For Ba2TiPbO6 (P4/mmm), the pressure giving a density of 7.074 g/cm³ within 0.030 g/cm³ is searched for, using PBE as implemented in CP2K. The settings considered here are restricted to 0, 2.5, 5 and 10 GPa.

The first run, at 0 GPa, yields 6.915 g/cm³.

It is known that pressure raises the density. With the current value too low, the calculation was therefore repeated at 2.5 GPa, which yielded 7.059 g/cm³. With this value, the target of 7.074 g/cm³ is met within the tolerance, so the search was ended after two runs.